# Tuning the mean nearest-neighbour distance of In6As5N (P31m) by biaxial strain in the (10-10) plane

At which biaxial strain in the (10-10) plane does the mean nearest-neighbour distance of In6As5N (P31m) equal 2.423 Å, within 0.001 Å? PBEsol calculations in the unnamed code are used to answer this. Runs are available at -1, -0.5, 0, +0.5 and +1 % and at no intermediate or further settings.

At 0 %, the first calculation gives 2.432 Å. It is known that stretching a crystal usually moves its atoms apart. With the current value too high, this points to -1 % as the next setting. The run gave 2.423 Å. This is within the tolerance, so the search ends after two runs.